Which pressure gives Ge (diamond) a lattice parameter a of 5.6558 Å, within 0.0030 Å? Each run is a PBEsol calculation in Quantum ESPRESSO. The available settings are 0, 0.5, 1 and 2 GPa, and no runs can be made at other values.

Starting at 0 GPa, the result is 5.6715 Å.

So far the result is too high. Because pressure usually shortens the lattice parameters, the search moves to 0.5 GPa. The result there is 5.6577 Å.

This is within the tolerance, so the search ends.